For 12 crystals of space group Cm I look for an effective electron mass of 0.195 mₑ, allowing 0.030 mₑ. The effective electron mass is calculated in VASP with PBEsol, one candidate after another.

For each candidate, the table gives its minimum direct gap from earlier calculations.

```
candidate   minimum direct gap (eV)
Hf2N2O                         2.04
Cd4TeSeS2                      0.38
Hf2SiGe3N8                     1.25
Cd6TeSe5                       0.31
La3AlO6                        3.14
Zn2GeO3                        1.68
ZnHgS2                         0.46
Sc3Al4GaN8                     3.20
GaInBN3                        1.25
TaNbO5                         2.83
Ca5CdO6                        2.41
Cd2TeS                         0.72
```

For crystals of space group Cm, earlier results show that a larger effective electron mass mostly comes with a larger minimum direct gap. This guides my choice among the candidates.

Zn2GeO3 comes first and gives 0.456 mₑ. To bring the value down I take Cd2TeS, whose minimum direct gap of 0.72 eV is smaller. It yields 0.067 mₑ. The value falls short of the target. Next comes Hf2SiGe3N8, with a larger minimum direct gap of 1.25 eV, and it gives 0.193 mₑ. This is the crystal I was looking for.